Candidates are drawn from 13 crystals of space group R3m that contain oxygen, and for each in turn the minimum direct gap is calculated with PBEsol in GPAW 26.7.0. The aim is a value of 4.6 eV, within 0.1 eV. All structures used here had first been relaxed with PBE. The candidates and their known mean atomic masses are listed here.

| candidate | mean atomic mass (u) |
|---|---|
| PbTiO3 | 60.61 |
| CsLiNb2O6 | 42.17 |
| MgTiO3 | 24.03 |
| BaSrTi2O6 | 41.67 |
| Si3GeO8 | 23.74 |
| BaTiO3 | 46.64 |
| ScAlO3 | 23.99 |
| CsNbO3 | 54.76 |
| Si3SnO8 | 27.58 |
| TiSnPb2O6 | 67.70 |
| BaSnO2 | 72.01 |
| BaZrHfSnO6 | 62.17 |
| ZrTiPb2O6 | 64.95 |

The choice is guided by earlier results for crystals of space group R3m that contain oxygen, in which a higher mean atomic mass is mostly accompanied by a smaller minimum direct gap.

1. The first calculation, for ZrTiPb2O6, yields 2.7 eV.
2. The result falls short of the target. The next candidate is therefore Si3GeO8, whose mean atomic mass is lower at 23.74 u, and it yields 4.6 eV.

This crystal meets the target within the tolerance and is the one sought, found after two runs.